Calculations with MACE-MPA-0 in MACE 0.3.16 are used to find the pressure at which TiSi2O6 (C222) has a lattice parameter a of 5.1000 Å, to within 0.0040 Å. Calculations are available for 0, 2, 4 and 6 GPa only.

At 0 GPa, the first run yields 5.1857 Å. It is known that pressure usually shortens the lattice parameters. As the current value is too high, 2 GPa is run next and gives 5.1565 Å.

The target is estimated at about 5.9 GPa by a straight line through the last two points. A run at 6 GPa, the nearest available setting, gives 5.1018 Å. With this, the tolerance is satisfied. In total, three runs were made.